Among 16 crystals of space group Cc that contain sulfur, the task is to find one with a band gap of 0.789 eV, within 0.090 eV. Candidates were run with PBE in GPAW 26.7.0, one by one.

The table lists the formation energy of the candidates, as obtained in earlier calculations.

```
candidate,formation energy (eV/atom)
Li2GeSe2S,-0.8131
Li2GeS3,-0.9101
CuAgAsS3,-0.1108
AlGaS3,-0.8628
BaSeS,-1.4038
MnAgAsS3,-0.2501
KFeSeS,-0.7086
SiGeCSO,-0.4657
Si2CSO,-0.8005
Ga2Te2S,-0.4142
Li2GeSeS2,-0.8605
AgHgAsS3,-0.1442
MgAgAsS3,-0.5386
NaHgAsS3,-0.4506
CsGaTeS,-0.9015
BiSbS3,-0.2404
```

Among crystals of space group Cc that contain sulfur, a higher formation energy has mostly gone with a smaller band gap in earlier results, and the search uses this.

The first candidate is AlGaS3, whose band gap comes out at 2.085 eV.

That is too high, so a crystal with a higher formation energy comes next: MnAgAsS3, with a formation energy of −0.2501 eV/atom. It gives 0.812 eV.

This crystal meets the target of 0.789 eV and is the one we wanted. The search took two runs.